Among 11 crystals that contain niobium, we look for a formation energy of -0.458 eV/atom, with a tolerance of 0.100 eV/atom. The formation energy is calculated with r2SCAN in the unnamed code, one crystal after another. From earlier calculations, the candidates have the following volumes per atom.

```
candidate          volume per atom (Å³)
Nb4VC2N3 (P-6m2)                   10.7
HfNbCN (C2)                        11.5
NbAlMo2 (P4/mmm)                   16.1
HfTa2Nb2Ge5 (R3m)                  18.3
TiNbAl6 (Cmmm)                     15.7
ZrHfNbN3 (Imm2)                    11.5
NbRe2 (CdI2 type)                  15.7
TaNbO5 (Amm2)                      13.8
NbAl6Mo (P4/mmm)                   15.3
NbO2 (I4_1/amd)                    11.8
Nb3Mo (Cmcm)                       17.3
```

Earlier work on crystals that contain niobium shows that their formation energies mostly grow with their volumes per atom, so the volume per atom of a candidate is a fair guide to its formation energy.

First we calculate Nb3Mo and obtain -0.059 eV/atom. This is too high, so we go to a crystal with a smaller volume per atom: NbAlMo2, whose volume per atom is 16.1 Å³. It gives -0.085 eV/atom. Since the value is too high, we move to NbAl6Mo, which has a smaller volume per atom (15.3 Å³). The result is -0.395 eV/atom. So this is the crystal that matches the target of -0.458 eV/atom, and the search ends.